The aim is a density of 2.882 g/cm³ for RbVCl3 (P6_3/mmc), with a tolerance of 0.006 g/cm³. The required biaxial strain in the (0001) plane is located by a series of PBE calculations in VASP. The settings considered here are restricted to 0, +0.75, +1.5 and +2.25 %.

An initial run is made at +2.25 % and results in 2.811 g/cm³. It is known that stretching a crystal usually lowers its density. With the current value too low, the calculation was therefore repeated at +1.5 %, which yielded 2.848 g/cm³. A straight line through the last two runs reaches the target at about +0.81 %. The nearest available setting, +0.75 %, gives 2.886 g/cm³. The result is therefore sufficiently close to the target of 2.882 g/cm³, and no further runs were needed.

All runs described above are listed in the table below in the order in which they were performed.

| strain (%) | density (g/cm³) |
|---|---|
| 2.25 | 2.811 |
| 1.5 | 2.848 |
| 0.75 | 2.886 |